Which of 9 crystals of space group P4/mmm has a band gap of 2.2 eV, within 0.1 eV? The band gap is calculated one candidate at a time with r2SCAN in GPAW. For each candidate, the formation energy from earlier calculations is shown in the table.

| candidate | formation energy (eV/atom) |
|---|---|
| SrSn2PbO6 | −2.0043 |
| CsKF2 | −2.8222 |
| Nb2Ru9Mo | −0.1097 |
| SrMgS2 | −1.8870 |
| SrMgO2 | −2.5668 |
| MnAlCo2 | −0.3451 |
| Nb2SiN | −0.2191 |
| SrMgSe2 | −1.7477 |
| SrMgTe2 | −1.3765 |

The choice is guided by earlier results for crystals of space group P4/mmm. In these, the band gap is mostly smaller where the formation energy is higher.

1. A first calculation on SrMgO2 gives 2.6 eV.
2. This is too high. A crystal with a higher formation energy is next: SrSn2PbO6, with −2.0043 eV/atom. It gives 2.2 eV.

This meets the target of 2.2 eV. The search ends here.